The biaxial strain in the (001) plane at which W4Te3Se2S3 (Pm) reaches the wanted volume per atom

In this part we want to find the biaxial strain in the (001) plane at which the volume per atom of W4Te3Se2S3 (Pm) reaches 23.41 Å³, within 0.08 Å³. To answer this we ran calculations with optB88-vdW in CP2K. The calculations could be done at -1.5, 0, +1.5 and +3 % only.

The first run, at −1.5 %, gives 23.24 Å³.
Our current value is too low. From physics we expect that stretching a crystal usually gives it more volume. Following that, we chose +1.5 %, and it gave 24.04 Å³.
With the target between the values at −1.5 % and +1.5 %, the obvious next step is 0 %, which lies in between: 23.65 Å³.
So the search ends without a match. The results for the neighbouring settings −1.5 % and 0 % bracket 23.41 Å³, but both are outside the tolerance. We report −1.5 %, which is closest with 23.24 Å³. A straight-line estimate between the two gives about −0.9 %.